**Finding the biaxial strain in the (0001) plane that sets the density of Zn2SeS (P3m1)**

We look for the biaxial strain in the (0001) plane that brings the density of Zn2SeS (P3m1) to 4.414 g/cm³. A deviation of 0.010 g/cm³ is allowed. The method is PBE, in Quantum ESPRESSO. The available settings are -1.5, 0, +1.5 and +3 %, and no others.

The calculation at +1.5 % comes first. It gives 4.511 g/cm³.

The result is too high. Recall that stretching a crystal usually lowers its density. We therefore try +3 % and get 4.416 g/cm³. The result is close enough to 4.414 g/cm³. The search ends after two runs.